InBN2 (P-4m2): control of the phonon-limited electron mobility at 300 K normal to the strained plane by variation of the biaxial strain in the (110) plane

The aim is to identify the biaxial strain in the (110) plane for which the phonon-limited electron mobility at 300 K normal to the strained plane of InBN2 (P-4m2) equals 730.22 cm²/(V s) to within 3.00 cm²/(V s). This is addressed by calculations with Quantum ESPRESSO 7.5 at the PBEsol level. The mobility also draws on other calculations: HSE06 bands from VASP, and GGA electron–phonon couplings from Quantum ESPRESSO. Runs are possible at -1, -0.5, 0, +0.5 and +1 % only, and no other settings were considered.

The first calculation, at 0 %, gives 705.91 cm²/(V s). This value is too low. Since a single run does not show in which direction the setting must be changed, a second calculation is performed at −0.5 %, which gives 678.31 cm²/(V s).

The straight line through the two latest values crosses the target at roughly +0.44 %. Accordingly, +0.5 % is chosen as the nearest available setting, and 716.78 cm²/(V s) is obtained. A linear estimate from the last two runs places the target at about +0.85 %. The calculation is therefore performed at +1 %, the closest available setting, and yields 729.36 cm²/(V s). The result therefore agrees with the target of 730.22 cm²/(V s) within the tolerance, so no further runs were made. In total, four runs were required.